## Locating the share of Cd replaced by Zn at which BeCdTeSe (P3m1) attains a given volume per atom

We sought the share of Cd replaced by Zn at which the volume per atom of BeCdTeSe (P3m1) reaches 25.02 Å³ to within 0.10 Å³, using PBEsol calculations in Quantum ESPRESSO 7.5. Runs are available at 0, 33.3, 66.7 and 100 % and at no other settings.

The first calculation, at 66.7 %, gave 23.07 Å³. The result lies below the target. To establish the trend, a second point was calculated at 100 %, giving 22.17 Å³. The value departed further from the target, so the search was reversed and a calculation at 0 % gave 24.98 Å³. With this value inside the tolerance, the search was concluded.